At which biaxial strain in the (001) plane does the density of NdS (rock salt) reach 5.852 g/cm³, within 0.020 g/cm³? We answer this with PBE calculations in VASP. The accessible settings are restricted to -2, -1, 0, +1 and +2 %.

A first calculation at 0 % yields 6.055 g/cm³. The current value is too high, and stretching a crystal usually lowers its density. The search therefore moves to +2 %, with 5.840 g/cm³. This meets the target of 5.852 g/cm³ within tolerance, ending the search after two runs. Interpolated, the setting for exactly 5.852 g/cm³ is about +1.89 %.